This search uses MACE-MPA-0+D3(BJ) in MACE to find out at which biaxial strain in the (0001) plane the maximum zone-centre phonon frequency without LO shift of NiCl2 (R-3m) comes to 260 cm⁻¹, within 1 cm⁻¹. Runs can be done only at -4.5, -3, -1.5 and 0 %, and at no other settings.

We start at 0 %, which gives 254 cm⁻¹. Run one used an extreme setting, and its value was too low. That leaves settings on one side only, and -3 % comes next, giving 266 cm⁻¹. The last two runs, joined by a straight line, suggest about -1.5 %. At -1.5 %, the nearest setting on offer, the result is 261 cm⁻¹. Close enough to 260 cm⁻¹, so no further runs are needed.